Which of 11 lead-doped crystals has a change in volume per atom of 2.41 %, within 0.10 %? The change in volume per atom is calculated with r2SCAN+D3(BJ) in the unnamed plane-wave code, one candidate at a time.

Earlier calculations give the distance to the site's neighbours of each candidate:

\begin{tabular}{lrrr}
\hline
candidate & crystal structure & defect & mean distance to neighbours (Å) \\
\hline
In3Te4 & R-3m & Pb-doped, cell of 28 atoms & 3.1348 \\
WS2 & P6\_3/mmc & Pb-doped, cell of 24 atoms & 2.6014 \\
Bi3Te2S & P-3m1 & Pb-doped, cell of 36 atoms & 3.1935 \\
GaIn3Se3S & P3m1 & Pb-doped, cell of 32 atoms & 2.8335 \\
Bi3SbTe3Se3 & Cm & Pb-doped, cell of 30 atoms & 3.1310 \\
GaIn3Te2Se2 & P3m1 & Pb-doped, cell of 32 atoms & 2.9537 \\
GeBiTe3 & P-31m & Pb-doped, cell of 30 atoms & 3.2149 \\
Hf2SnSe3S3 & P3m1 & Pb-doped, cell of 36 atoms & 2.6732 \\
Ga3InTeS3 & P3m1 & Pb-doped, cell of 32 atoms & 2.9388 \\
Bi2Sb2Te5S & Cm & Pb-doped, cell of 30 atoms & 3.1875 \\
Sb2Te2Se & R-3m & Pb-doped, cell of 35 atoms & 3.1074 \\
\hline
\end{tabular}

In earlier results for lead-doped crystals, distance to the site's neighbours and change in volume per atom mostly move in opposite directions. A candidate with a larger distance to the site's neighbours is therefore expected to have a smaller change in volume per atom.

For Pb-doped Sb2Te2Se, the first candidate, the change in volume per atom comes out as −0.04 %.

That is too low, so the next candidate has a smaller distance to the site's neighbours: Pb-doped GaIn3Se3S, at 2.8335 Å. It gives 2.45 %.

This crystal meets the target of 2.41 %, and the search ends after two runs.